**Finding the biaxial strain in the (001) plane that gives Fe3Ni (C2/m) the wanted quasiparticle mass enhancement**

For Fe3Ni (C2/m), I'm looking for the biaxial strain in the (001) plane that gives a quasiparticle mass enhancement of 3.177 ± 0.020, using PBEsol+DMFT in w2dynamics. All structures come from an earlier relaxation with PBEsol. The DMFT results are for the paramagnetic state at 600 K. The runs are limited to the following settings: -1.6, -0.8, 0, +0.8 and +1.6 %.

The first calculation, at 0 %, gives 3.245. The value is above the target, but one run says nothing about the slope. A second run at +0.8 % gives 3.333.

A linear estimate gives about -0.62 %. The closest available setting is -0.8 %, with 3.178. Close enough to the target of 3.177. Done after three runs.